The question is at which biaxial strain in the (0001) plane the minimum direct gap of SiC (P6_3mc) reaches 3.25 eV, within 0.01 eV. It is answered by calculations with PBE in CP2K. Structural relaxation preceded the calculations and was carried out with PBEsol. At settings other than -4.5, -3, -1.5 and 0 %, no runs could be done.

At 0 %, the first calculation yields 3.41 eV. Since the search began at an end of the range and the result there is too high, only one side of the range is left to examine. The calculation at −3 % gives 3.25 eV. Since this value satisfies the tolerance, the search terminates after two runs.